Adjusting biaxial strain in the (110) plane in Li2O (antifluorite) until the volume per atom matches the target

I want to find the biaxial strain in the (110) plane at which the volume per atom of Li2O (antifluorite) reaches 7.937 Å³, within 0.020 Å³, using r2SCAN+D3(BJ)-ATM calculations in the unnamed plane-wave code. Runs are possible at 0, +0.8, +1.6 and +2.4 % and at no other setting.

First setting tried: 0 %. Result: 7.824 Å³. Result is too low. From physics, stretching a crystal usually gives it more volume. Next I ran +0.8 %, and it gave 7.924 Å³. This is within tolerance, so the search ends after two runs.